Dependence of the lattice parameter c of AlWMo (Imm2) on pressure

Calculations with PBE in VASP serve to find the pressure that brings the lattice parameter c of AlWMo (Imm2) to 8.07 Å, to within 0.01 Å. Calculations are available only at 0, 4, 8 and 16 GPa, so the answer must be chosen from these settings.

Starting at 0 GPa gives 8.17 Å. The value so far is too high. Since pressure usually shortens the lattice parameters, the next run uses 8 GPa, which gives 8.07 Å. The target of 8.07 Å is thereby reached within the tolerance, after two runs in total.